## Finding the biaxial strain in the (100) plane that gives Ca4SnPbO8 (P2/m) a target density

The question is at which biaxial strain in the (100) plane the density of Ca4SnPbO8 (P2/m) reaches 5.63 g/cm³, within 0.01 g/cm³. I answered it with r2SCAN calculations in VASP. You can't pick an arbitrary value here. Runs are possible only at -3, -2, -1 and 0 %.

Starting at -1 %, the run gives 5.47 g/cm³. The value so far is too low. Since stretching a crystal usually lowers its density, the next setting to try is -3 %, and that gives 5.63 g/cm³. The result is within the tolerance around the target, which ends the search after two runs.